At which biaxial strain in the (0001) plane does the in-plane stress of Zn8SeS7 (P3m1) equal 2.06 GPa, within 0.20 GPa? MACE-MPA-0 calculations in MACE are used to answer this. Runs are available at -1.5, -0.75, +0.75 and +1.5 % and at no intermediate or further settings.

At -1.5 %, the first calculation gives -2.27 GPa. Because more stretching needs more tensile stress, a value that is too low indicates which side to search. The next setting was -0.75 %, and the result was -1.10 GPa. A linear estimate from the last two results gives about +1.28 %. The closest setting that can be used is +1.5 %, and it gives 2.02 GPa. Since this is close enough to 2.06 GPa, the search is complete.